I wanted one of 11 crystals of space group P3m1 with a density of 4.3 g/cm³, within 0.1 g/cm³. The candidates were calculated one by one with rev-vdW-DF2 in VASP. The table lists the mean atomic mass of each candidate, which was known beforehand:

| candidate | mean atomic mass (u) |
|---|---|
| BSbP2 | 48.6 |
| YAlBN3 | 28.1 |
| Zn2PbTe3 | 120.1 |
| In4IN | 100.0 |
| Zn2SnTe3 | 105.4 |
| Zn2GeTe3 | 97.7 |
| Mo2Se3S | 76.8 |
| Pb3As4P2Cl4 | 86.5 |
| In4TeSe2S | 97.1 |
| TiCuGe2O5 | 37.4 |
| Si2SbAsTe5 | 99.0 |

The earlier results for crystals of space group P3m1 point to a trend: a higher mean atomic mass mostly goes along with a higher density. That's what guides the choice here. Zn2SnTe3 comes first, at 5.2 g/cm³. That's too high, so next is a crystal with a lower mean atomic mass: Mo2Se3S, at 76.8 u. It gives 6.4 g/cm³. Mo2Se3S went in the opposite direction to what the mean atomic mass suggested, so the mean atomic mass is only a rough guide. Since the result is above the target, I picked a crystal with a lower mean atomic mass, TiCuGe2O5 with 37.4 u, and got 4.5 g/cm³. The linear estimate from the last two results is a mean atomic mass of about 33.3 u. YAlBN3 comes closest among those left, with 28.1 u, and gives 4.4 g/cm³. This one meets the target of 4.3 g/cm³, so the search ends here after four runs.